### The effective electron mass across crystals that contain indium and a match to the target

To find which of 11 crystals that contain indium has an effective electron mass within 0.040 mₑ of 1.145 mₑ, I calculated the candidates in turn with PBE, using SIESTA 5.4.2.

Earlier calculations give the minimum direct gap for each candidate, as follows:

| candidate | structure | minimum direct gap (eV) |
|---|---|---|
| SrLaInO4 | I4mm | 3.328 |
| AlIn2AsP2 | I-4m2 | 0.809 |
| YAl2In3N6 | Cm | 1.031 |
| In2GeSnO7 | Cm | 1.285 |
| InTl2AgCl6 | P-3m1 | 2.756 |
| ScAlIn2O6 | R3 | 2.256 |
| AlGaIn2N4 | Cm | 0.753 |
| YSc2InN4 | I-4m2 | 0.750 |
| NbInO4 | P2/c | 3.180 |
| HfIn2GeO7 | Cm | 2.214 |
| AlGaInAs3 | Imm2 | 0.397 |

For crystals that contain indium, previous results suggest that a larger minimum direct gap tends to mean a larger effective electron mass, and I picked candidates accordingly.

The first candidate was InTl2AgCl6. Its effective electron mass is 1.043 mₑ.

That was too low. I tried NbInO4 next, with a minimum direct gap of 3.180 eV, which is larger, and found 1.121 mₑ.

So this is the crystal I was looking for, and I stopped after two runs.